Here we search for the pressure that brings the lattice parameter a of Zr2SN2 (P6_3/mmc) to 3.587 Å within 0.002 Å, using PBEsol in SIESTA. Keep in mind that runs are possible only at 0, 1.5, 3 and 4.5 GPa.

The first run, at 0 GPa, gives 3.601 Å. The value so far is too high. Since pressure usually shortens the lattice parameters, the next run uses 3 GPa, which gives 3.584 Å.

Since the results at 0 GPa and 3 GPa are on opposite sides of the target, the next run is at 1.5 GPa, in between. It gives 3.592 Å. Between 1.5 GPa and 3 GPa there is no further setting to try, and neither of them comes within the tolerance of the target, even though 3.587 Å lies between their results. The closer one is 3 GPa, giving 3.584 Å. Drawing a straight line between the two results, the target is reached at about 2.4 GPa.